**Screening the band gap of crystals with the rock-salt structure**

The search covers 14 crystals with the rock-salt structure, looking for a band gap of 1.5 eV with a tolerance of 0.3 eV. Each candidate is calculated separately with revPBE in FLEUR. Structural relaxation preceded these calculations and used PBEsol.

The search can draw on the mean atomic mass, which is known for every candidate:

```
candidate  mean atomic mass (u)
CeS                          86
MgSe                         52
KH                           20
RbCl                         60
LiF                          13
NbC                          52
CaTe                         84
PbS                         120
PbTe                        167
SrO                          52
TiC                          30
LiCl                         21
DyAs                        119
HfC                          95
```

Within crystals with the rock-salt structure, those with a higher mean atomic mass have mostly shown a smaller band gap in earlier results, and the selection follows this rule. MgSe comes first and gives 1.9 eV. The value is too high, which points to a higher mean atomic mass. The next candidate, RbCl at 60 u, gives 5.4 eV. The step to RbCl led away from the target, against the rule of thumb, so the mean atomic mass cannot be the whole story. The search carries on. The next candidate, DyAs, has a higher mean atomic mass of 119 u, chosen because the last result was too high. Its result is 0.0 eV. The last two results, taken along a straight line, suggest a mean atomic mass of roughly 103 u. Among the candidates left, HfC with 95 u is the closest match and gives 0.0 eV. With the result below the target, the search moves to a lower mean atomic mass and takes CaTe (84 u), which gives 1.5 eV. This crystal meets the target of 1.5 eV, so the search ends after five runs.